The goal is a crystal with an effective hole mass of 0.171 mₑ, within 0.010 mₑ, from among 11 crystals of space group R3m that contain phosphorus. Each candidate is computed separately using r2SCAN in VASP. Relaxation of the structures was done separately, with PBE, before the present calculations. Earlier calculations give the minimum direct gap for every candidate. The values are as follows.

<table>
<tr><th>candidate</th><th>minimum direct gap (eV)</th></tr>
<tr><td>Al4AsP3</td><td>2.62</td></tr>
<tr><td>AlIn4As2P3</td><td>0.70</td></tr>
<tr><td>B2PN</td><td>1.53</td></tr>
<tr><td>Al5As4P</td><td>2.43</td></tr>
<tr><td>Al5AsP4</td><td>2.69</td></tr>
<tr><td>Al2In5As3P4</td><td>0.72</td></tr>
<tr><td>Al8P7N</td><td>1.14</td></tr>
<tr><td>AlGa4P5</td><td>2.09</td></tr>
<tr><td>Al2Ga2BP5</td><td>1.00</td></tr>
<tr><td>Al4As3P</td><td>2.46</td></tr>
<tr><td>Al8AsP7</td><td>2.61</td></tr>
</table>

The choice is guided by earlier results for crystals of space group R3m that contain phosphorus. In these, a larger minimum direct gap mostly accompanies a larger effective hole mass.

The first candidate is Al5As4P. Its effective hole mass comes out as 0.286 mₑ. This is too high, so a crystal with a smaller minimum direct gap is next: B2PN, with 1.53 eV. It gives 0.286 mₑ. Since the value is too high, the search moves to a smaller minimum direct gap. Al2In5As3P4, with 0.72 eV, gives 0.186 mₑ. The result exceeds the target. The next candidate should have a smaller minimum direct gap, and AlIn4As2P3, at 0.70 eV, is chosen. It yields 0.170 mₑ. This crystal is the one sought, and the search ends.